Our task is to find the biaxial strain in the (0001) plane for which the density of TiWN2 (P-6m2) comes to 10.929 g/cm³, allowing a deviation of 0.030 g/cm³. The calculations are done with PBEsol in VASP. The available settings are -1, 0, +1 and +2 %. Any answer therefore has to be one of these values.

To start, we try −1 %, which gives 11.325 g/cm³. The result so far is too high. Since stretching a crystal usually lowers its density, the next setting should lie on the side that corrects this, so we ran +1 %, which gave 11.022 g/cm³.

Drawing a straight line through the last two results, we expect the target near +1.6 %. We take the closest setting we can, +2 %, and get 10.878 g/cm³. The target of 10.929 g/cm³ falls between the results of the neighbouring settings +1 % and +2 %. Because neither result is within the tolerance and there is nothing in between to try, the search ends here. The closest result, 10.878 g/cm³, comes from +2 %. A straight-line estimate between the two gives about +1.6 %.